Matching a required band gap within a set of crystals that contain lithium

Using PBE in PySCF, the band gap is calculated for one candidate after another, in order to find which of 13 crystals that contain lithium reaches 5.9 eV within 0.3 eV.

The candidates are listed below together with their known mean atomic mass.

<table>
<tr><th>candidate</th><th>structure</th><th>mean atomic mass (u)</th></tr>
<tr><td>Li2NdIn</td><td>Heusler</td><td>68</td></tr>
<tr><td>LiNbO3</td><td>Cmcm</td><td>30</td></tr>
<tr><td>LiCuCl2</td><td>P3m1</td><td>35</td></tr>
<tr><td>LiCl</td><td>wurtzite</td><td>21</td></tr>
<tr><td>LiCl</td><td>CsCl type</td><td>21</td></tr>
<tr><td>Li2LaIn</td><td>Heusler</td><td>67</td></tr>
<tr><td>Li2VSe2</td><td>P-4m2</td><td>45</td></tr>
<tr><td>BaLiF3</td><td>cubic perovskite</td><td>40</td></tr>
<tr><td>LiTaO3</td><td>C2/c</td><td>47</td></tr>
<tr><td>Li2VS2</td><td>P-4m2</td><td>26</td></tr>
<tr><td>LiZnF3</td><td>cubic perovskite</td><td>26</td></tr>
<tr><td>LiGaO2</td><td>Pna2_1</td><td>27</td></tr>
<tr><td>CaLiF3</td><td>cubic perovskite</td><td>21</td></tr>
</table>

Among crystals that contain lithium, the band gap has in earlier results mostly fallen as the mean atomic mass rises, and the search is guided accordingly.

The first candidate is Li2LaIn, whose band gap comes out as 0.0 eV. Since the value is too low, a candidate with a lower mean atomic mass is chosen, namely LiNbO3 (30 u). The calculation gives 3.3 eV. The value is too low. Taking LiCl (wurtzite) next, whose mean atomic mass is 21 u and thus lower, gives 5.8 eV. This lies within the tolerance, and the crystal is accordingly the one sought.